# A crystal with a prescribed effective electron mass from among crystals of space group I-4

Among 13 crystals of space group I-4, I looked for one with an effective electron mass of 0.184 mₑ within 0.010 mₑ, calculating the effective electron mass with LDA in GPAW for one candidate at a time. All calculations start from structures that I relaxed previously with r2SCAN. From earlier calculations, I compiled the band gap of all candidates, as listed below.

```
candidate   band gap (eV)
MgZnSi2As4           1.00
Al4SeC2S             1.41
MgCdSi2P4            1.42
BeAg2GeS4            1.29
AlAg2BS4             1.84
ZnCuAgSiS4           0.99
AlGaAg2Te4           0.52
Ga2CdSe4             1.27
AlInCdTe4            1.18
NaLaHfSnO6           3.98
Ga2HgSe4             0.85
InAg2BSe4            0.33
MgCd4S5              1.25
```

For crystals of space group I-4, previous results indicate that the effective electron mass is mostly larger when the band gap is larger. This guided my selection.

The search opened with InAg2BSe4, which yielded 0.067 mₑ.

That is too low. Moving to a larger band gap, I calculated ZnCuAgSiS4, whose band gap is 0.99 eV, and found 0.183 mₑ.

The crystal thus meets the criterion, and the search was complete after two runs.